### GaAs (zinc blende): band gap controlled by biaxial strain in the (001) plane

For GaAs (zinc blende), the biaxial strain in the (001) plane is sought at which the band gap comes to 1.06 eV (within 0.02 eV). The runs use r2SCAN in VASP. Only the settings -3, -1.5, 0, +1.5 and +3 % are available for runs.

Starting at 0 %, the result is 0.94 eV. The value is below the target, but one run cannot show the direction. At −3 % the result is 1.07 eV. The target 1.06 eV is met within the tolerance, and the search ends.